SiGe3 (P3m1): finding the right biaxial strain in the (0001) plane for a target density

What biaxial strain in the (0001) plane puts the density of SiGe3 (P3m1) at 4.728 g/cm³? Within 0.020 g/cm³ is good enough. We try settings one by one with PET-OMat-S+D3(BJ) in UPET. We can't pick any setting we like. We can run at -4.5, -3, -1.5 and 0 %, and only there.

Start with 0 %. It comes out at 4.608 g/cm³. So far the value is too low. We know that stretching a crystal usually lowers its density. So the next setting is -3 %. It gives 4.850 g/cm³. Draw a straight line through the last two runs. It hits the target at about -1.5 %. The nearest setting we can use is -1.5 %. There we get 4.729 g/cm³. Close enough to 4.728 g/cm³. We can stop.